## Screening crystals of space group I-4m2 by elastic constant C33

This part records a search among 9 crystals of space group I-4m2 for an elastic constant C33 of 94 GPa, within 10 GPa. Each candidate was calculated on its own with PBEsol in VASP 6.6.1. The table below lists the mean nearest-neighbour distance of each candidate, taken from earlier calculations.

| candidate | mean nearest-neighbour distance (Å) |
|---|---|
| ZrSiGeSnO8 | 1.7657 |
| Si2GeC3 | 1.9048 |
| Ga2InB2As5 | 2.2843 |
| Zn3TeS2 | 2.3912 |
| ZrHfSiGeO8 | 1.7714 |
| AlGa2Sb2P | 2.5306 |
| Si2PbC3 | 1.9631 |
| Ga2CuPS2 | 2.2980 |
| Si2SnC3 | 1.9472 |

Among crystals of space group I-4m2, the earlier calculations mostly pair a larger mean nearest-neighbour distance with a lower elastic constant C33. I applied this rule only to crystals of space group I-4m2 when choosing the next candidate.

The search began with ZrSiGeSnO8, which gave an elastic constant C33 of 445 GPa. The result was above the target, so the next run was AlGa2Sb2P, with its larger mean nearest-neighbour distance of 2.5306 Å. It gave 95 GPa. That matches the target of 94 GPa within the tolerance, which makes this crystal the one sought. The search took two runs.